The target is a strain normal to the plane of 1.0 % for NiRu (R-3m), within 0.1 %. I varied the biaxial strain in the (0001) plane and calculated each setting with LDA in VASP 6.6.1. Any run would have to use one of -1.6, -0.8, +0.8 and +1.6 %.

Starting at −0.8 %, I got 0.5 %. The current value is too low. The relevant fact here is that a crystal that is stretched in a plane usually gets thinner across it. Following it, the next setting is −1.6 %. That run gives 1.0 %. That result meets the target within the tolerance. No further runs are needed.